The question in this part is which of 14 crystals of space group Pm has a band gap of 6.361 eV, within 0.100 eV, where the band gap is calculated for one candidate at a time with HSE06@PBE in GPAW. For the structures, I used geometries that had been relaxed earlier with r2SCAN.

Since the mean atomic mass is already available for every candidate, it is given in the following table.

| candidate | mean atomic mass (u) |
|---|---|
| HfSiGe2O8 | 40 |
| Rb4ZnHgCl8 | 64 |
| LiAuH2S2 | 45 |
| La2Y2N3F3 | 55 |
| MgZn2CdO4 | 41 |
| Al6Sb3As2P | 59 |
| Zr3Si4SnS2O14 | 33 |
| Al2Ga3InN6 | 38 |
| Mg3Zn4CdO8 | 36 |
| Zr2BiAs3S12 | 56 |
| Al6Sb4AsP | 63 |
| Na2AsPH8O10 | 15 |
| Mg2Zn5CdO8 | 38 |
| Al2Ga4As3P3 | 54 |

Among crystals of space group Pm, previous results suggest that when the mean atomic mass is higher, the band gap is mostly smaller, so this relation was used to select candidates.

Starting with Mg2Zn5CdO8, the band gap comes out as 2.658 eV.

Because the last result is too low, Na2AsPH8O10 was taken next, as its mean atomic mass of 15 u is lower, and the calculation gives 6.378 eV.

This is close enough to the target of 6.361 eV, so this crystal is the one that was sought, found after two runs.